### Searching crystals that contain tungsten for a target formation energy

We want to find, among 12 crystals that contain tungsten, one with a formation energy of -1.3197 eV/atom, give or take 0.0700 eV/atom. Candidates are calculated one after another with PBEsol in VASP 6.6.1.

The table below lists the mean nearest-neighbour distance for each candidate, taken from earlier calculations.

| candidate | mean nearest-neighbour distance (Å) |
|---|---|
| Nb2PtW (Amm2) | 2.739 |
| CrWMoN3 (P3m1) | 2.101 |
| MgCdWGeO6 (R3) | 1.954 |
| TaW2 (Fmmm) | 2.728 |
| TaW2Mo3 (P4/mmm) | 2.728 |
| ZrWN2O2 (Pc) | 1.982 |
| HfTi2WO8 (Pm) | 1.965 |
| NbW2Mo2 (Fmmm) | 2.713 |
| WMoSbAsP2 (Pm) | 2.418 |
| NbW3C4 (Pm-3m) | 2.185 |
| TaAl6W (P-6m2) | 2.769 |
| Ta3WMo2N6 (P3) | 2.050 |

For crystals that contain tungsten, previous results suggest that the formation energy is usually higher when the mean nearest-neighbour distance is larger. This steers the search.

The first candidate is ZrWN2O2, and its formation energy comes out as -1.8330 eV/atom. This is below the target, so we move to a crystal with a larger mean nearest-neighbour distance, namely NbW3C4 (2.185 Å), which gives -0.0210 eV/atom. The linear estimate from the last two results is a mean nearest-neighbour distance of about 2.040 Å. The closest remaining candidate is Ta3WMo2N6, at 2.050 Å, which gives -0.8937 eV/atom. The search has ended without a match. Going by the results so far and the rule that guided the search, the crystal we are after should have a mean nearest-neighbour distance between 1.982 Å and 2.050 Å, but none of the untried candidates falls in that range. The nearest result was for Ta3WMo2N6, at -0.8937 eV/atom.